## Finding the biaxial strain in the (0001) plane that gives ScAlBi2O6 (R3) a chosen volume per atom

This search looks for the biaxial strain in the (0001) plane that gives ScAlBi2O6 (R3) a volume per atom of 13.187 Å³. The tolerance is 0.030 Å³. Each run uses PBE in GPAW. Only 0, +1, +2 and +3 % can be used. Other settings are not available for runs.

The search starts at 0 %. The result is 12.780 Å³. So far the result is too low. Since stretching a crystal usually gives it more volume, the search moves to +1 %. That run gives 12.973 Å³. A linear estimate from the last two runs points to about +2.1 %. The closest setting that can be used is +2 %. The result there is 13.191 Å³. This run at +2 % gives 13.191 Å³. That is close enough to 13.187 Å³. The search ends here.

All runs are collected below. The order is the order of calculation.

| strain (%) | volume per atom (Å³) |
|---|---|
| 0 | 12.780 |
| 1 | 12.973 |
| 2 | 13.191 |